At what pressure does the lattice parameter a of Li2TiGeO5 (P4/nmm) reach 6.5362 Å, within 0.0040 Å? We answer this with calculations using PBEsol in VASP. Only the following settings are available for runs: 0, 5, 10 and 15 GPa.

At 0 GPa, the starting point, the result is 6.6084 Å.

Our current result is too high. We know that pressure usually shortens the lattice parameters, and this tells us to move to 10 GPa. There the value is 6.5601 Å.

A straight line through the last two runs reaches the target at about 14.9 GPa. The nearest available setting is 15 GPa, which gives 6.5341 Å.

This result is close enough to the target of 6.5362 Å, and we stop here after three runs.

For reference, all runs are collected in the following table in the order they were made.

| pressure (GPa) | a (Å) |
|---|---|
| 0 | 6.6084 |
| 10 | 6.5601 |
| 15 | 6.5341 |